Using SevenNet with SevenNet-0, we calculate the substitution energy of one candidate at a time until one of the 11 nitrogen-doped crystals comes within 0.10 eV of 4.41 eV.

For each candidate, the change in volume per atom is known from previous calculations. We list these values first.

```
candidate,crystal structure,defect,change in volume (%)
InGaZnO4,R3m,"N-doped, cell of 28 atoms",0.405
SrSnO3,Imma,"N-doped, cell of 40 atoms",0.540
NbO,Pm-3m,"N-doped, cell of 24 atoms",-0.034
MgGe2O5,Pc,"N-doped, cell of 32 atoms",1.145
SnSiO4,Cmmm,"N-doped, cell of 24 atoms",1.142
Ag2O,Pn-3m,"N-doped, cell of 24 atoms",-0.609
LiNbO3,R-3,"N-doped, cell of 40 atoms",0.954
YTaO4,P2/c,"N-doped, cell of 24 atoms",1.141
SnO2,rutile,"N-doped, +2% biaxial strain in the (001) plane, cell of 24 atoms",0.632
SiSn5C6,P31m,"N-doped, cell of 36 atoms",-0.612
Al3GaO6,Cm,"N-doped, cell of 40 atoms",1.112
```

We can use what is known about nitrogen-doped crystals. In earlier results, those with a larger change in volume per atom mostly had a higher substitution energy, and we choose the next candidate accordingly.

1. We start with N-doped NbO. Its substitution energy is 2.39 eV.
2. We fell short, so next comes N-doped SnO2, whose change in volume per atom of 0.632 % is larger. Its result is 4.44 eV.

At 4.44 eV, N-doped SnO2 meets the target of 4.41 eV, and the search ends after two runs.